Which of 16 crystals that contain thulium has a volume per atom of 15.9 Å³, within 0.3 Å³? We calculate the volume per atom for one candidate at a time with PBE in VASP 6.6.1.

Below, the candidates are listed with their known mean atomic mass.

| candidate | structure | mean atomic mass (u) |
|---|---|---|
| TmMn4C4 | P4_2/nmc | 48.53 |
| TmMn9Ag2 | P6_3/mmc | 73.26 |
| TmMn6Al6 | Immm | 50.80 |
| Tm5V21B4 | P6/mmm | 65.26 |
| Tm4MgNi | F-43m | 126.45 |
| Tm3YGa6Co2 | P6_3/mmc | 94.33 |
| Tm3Fe13C2 | P6/mmm | 69.82 |
| Tm3Mn9Si2Sn3 | P-62m | 83.15 |
| TmCoAs | P6_3/mmc | 100.93 |
| TmCo9Sn4 | I4/mcm | 83.87 |
| TmFeGe3 | Pm-3m | 88.53 |
| TmZn2CoAs3 | Pnma | 83.34 |
| TmMnCu12 | Fm-3c | 70.46 |
| Tm2Ga9Co3 | Cmcm | 81.58 |
| Tm6Be15Fe8 | Fm-3m | 55.02 |
| TmNiGe2 | Immm | 93.22 |

Among crystals that contain thulium, a higher mean atomic mass has mostly gone with a larger volume per atom in earlier results. The search uses this to choose candidates. We start with Tm3YGa6Co2 and obtain a volume per atom of 19.0 Å³. The result exceeds the target. We pick a crystal with a lower mean atomic mass, TmMn9Ag2 at 73.26 u, and obtain 14.2 Å³. A straight line through the last two results puts the target at a mean atomic mass of about 80.72 u. Of those left, Tm2Ga9Co3 comes nearest (81.58 u), and it gives 15.7 Å³. This crystal meets the target of 15.9 Å³, and the search stops here.